Among 16 crystals of three elements, one with a minimum direct gap of 3.181 eV, within 0.100 eV, is sought. Each candidate gets a separate LDA calculation in VASP 6.6.1. All calculations use structures previously relaxed with HSE06. Each candidate's mean atomic mass is known in advance and listed below.

| candidate | mean atomic mass (u) |
|---|---|
| SrNb6O16 (Amm2) | 39.18 |
| Li2MoO4 (spinel) | 24.83 |
| Ca2PN3 (Cmce) | 25.53 |
| RhSbS (P2_13) | 85.58 |
| CuBSe2 (I-42d) | 58.07 |
| K2MoO4 (spinel) | 34.02 |
| SiGeO4 (F-43m) | 27.45 |
| YVO4 (I4_1/amd) | 33.97 |
| MgPb2S3 (Immm) | 89.15 |
| NbBiO4 (I4_1/a) | 60.98 |
| LaTaO4 (Pbca) | 63.98 |
| HfGeO4 (I4_1/a) | 52.52 |
| Bi2SO2 (Pnnm) | 96.40 |
| TaGaO4 (P2/c) | 52.44 |
| TiSiO4 (P2_1) | 23.32 |
| MgCd2S3 (Immm) | 57.55 |

The choice draws on earlier results for crystals of three elements: there, a higher mean atomic mass usually comes with a smaller minimum direct gap.

First calculated is MgPb2S3: 1.167 eV.

Too low, so the search moves to a lower mean atomic mass and takes HfGeO4 (52.52 u), which yields 4.370 eV.

By a linear estimate from the last two results, the target lies near a mean atomic mass of 66.12 u. The closest candidate left is LaTaO4 (63.98 u), which yields 2.546 eV.

Linear estimate: a mean atomic mass of about 59.99 u. Nearest remaining candidate: NbBiO4, at 60.98 u, giving 3.118 eV.

This is the crystal the search was looking for.